## Selecting from cadmium-doped crystals that contain arsenic by change in volume per atom

We have 12 cadmium-doped crystals that contain arsenic and want one with a change in volume per atom of 0.964 %, give or take 0.070 %. The change in volume per atom is obtained from PBE calculations in GPAW, for one candidate after another.

From earlier calculations, the candidates have these values of distance to the site's neighbours:

| candidate | crystal structure | defect | mean distance to neighbours (Å) |
|---|---|---|---|
| In6Sb2As3P | P3m1 | Cd-doped, cell of 36 atoms | 2.724 |
| Ti2GaAs3 | P-6m2 | Cd-doped, cell of 24 atoms | 2.914 |
| Ga2In2SbAs3 | Pm | Cd-doped, cell of 32 atoms | 2.691 |
| GaIn3As4 | R3m | Cd-doped, cell of 32 atoms | 2.634 |
| Al3As2P | Imm2 | Cd-doped, cell of 30 atoms | 2.596 |
| AlGa3InAs5 | R3m | Cd-doped, cell of 30 atoms | 2.625 |
| AlGa4As5 | R3m | Cd-doped, cell of 40 atoms | 2.604 |
| Al2In3As3P2 | R3m | Cd-doped, cell of 30 atoms | 2.573 |
| CaGa2As2 | R-3m | Cd-doped, cell of 35 atoms | 2.658 |
| In3AsP2 | P3m1 | Cd-doped, cell of 24 atoms | 2.613 |
| ZnSnAsP | Pmm2 | Cd-doped, cell of 32 atoms | 2.592 |
| GaIn2As3 | P3m1 | Cd-doped, cell of 24 atoms | 2.639 |

Earlier results for cadmium-doped crystals that contain arsenic show that those with a larger distance to the site's neighbours mostly have a smaller change in volume per atom. This guides the choice of the next candidate.

We calculate Cd-doped Al3As2P first and obtain 1.317 %.

Too high. The next candidate, Cd-doped GaIn3As4, has a larger distance to the site's neighbours (2.634 Å) and gives -0.273 %.

A linear estimate based on the last two results suggests a distance to the site's neighbours of about 2.604 Å. We therefore calculate Cd-doped AlGa4As5, whose distance to the site's neighbours of 2.604 Å is the nearest remaining, and find 0.883 %.

There is no match, then. According to both the search rule and the results in hand, the crystal we want ought to have a distance to the site's neighbours somewhere between 2.596 Å and 2.604 Å. None of the untried candidates lies between those values. Of everything computed, Cd-doped AlGa4As5 came closest, at 0.883 %.